Calculations with MACE-MPA-0 in MACE 0.3.16 are used to find the pressure at which the lattice parameter c of TiTaWN3 (Pm) equals 7.491 Å to within 0.002 Å. Runs can only be made at the following settings: 0, 1.5, 3 and 4.5 GPa.

The first run, at 0 GPa, gives 7.501 Å. The result so far is too high, and pressure usually shortens the lattice parameters. On that basis the search continues with 1.5 GPa, which returns 7.490 Å. This agrees with the target within tolerance, which ends the search.